**Selecting from films with (001) faces that contain cobalt by density of states near the Fermi level**

The question is which of 14 films with (001) faces that contain cobalt has a density of states near the Fermi level of 1.152 states/eV per atom within 0.040 states/eV per atom. To answer it, we calculate the density of states near the Fermi level with PBEsol in GPAW 26.7.0, taking the candidates one by one.

Before starting, we list the mean nearest-neighbour distance of each candidate, which is known from earlier calculations.

| candidate | crystal structure | film | mean nearest-neighbour distance (Å) |
|---|---|---|---|
| Co2Ru(001) | C2/m | 11.4 Å | 2.44 |
| AlCoRu(001) | Cmcm | 4.2 Å | 2.43 |
| LiCoAs(001) | P4/nmm | 6.1 Å | 2.44 |
| CoNi2CuPt(001) | – | 12 Å, Pt at the surface | 2.44 |
| CoPtSiGe(001) | P2_1 | 11.0 Å | 2.36 |
| CoPt(001) | Pmma | 13.7 Å | 2.57 |
| Co2MoB4(001) | Immm | 18.5 Å | 1.93 |
| Co(001) | fcc | 8.7 Å | 2.43 |
| TiCoCu(001) | – | 9 Å, Co at the surface | 2.37 |
| CoNiSiGe(001) | P2_1 | 9.0 Å | 2.28 |
| CoPdGe2(001) | P2_1 | 9.7 Å | 2.41 |
| Co3Ru2(001) | – | 9 Å, Ru at the surface | 2.45 |
| CoB(001) | Pnma | 5.8 Å | 1.89 |
| CoCuTe4(001) | P2_1/c | 9.5 Å | 2.51 |

Our choice is guided by earlier results for films with (001) faces that contain cobalt, in which a larger mean nearest-neighbour distance mostly went along with a higher density of states near the Fermi level.

The first candidate is CoNiSiGe(001), and the calculation gives a density of states near the Fermi level of 0.651 states/eV per atom. Since the value is too low, the search turns to a larger mean nearest-neighbour distance, choosing CoPt(001) (2.57 Å). It gives 1.152 states/eV per atom. Since this is within the tolerance of the target, this crystal is the one we were looking for.